# Tuning the volume per atom of K (bcc) by pressure

Target: a volume per atom of 55.71 Å³ (within 2.00 Å³) for K (bcc). The pressure is varied and each setting is calculated with r2SCAN+rVV10 in VASP. Calculations are available only at 0, 2, 4 and 6 GPa.

A first calculation at 6 GPa yields 41.87 Å³.

The current result is too low, and pressure lowers the volume per atom. The search therefore moves to 2 GPa. This gives 54.49 Å³. The result meets the target of 55.71 Å³ within the tolerance. The search is complete.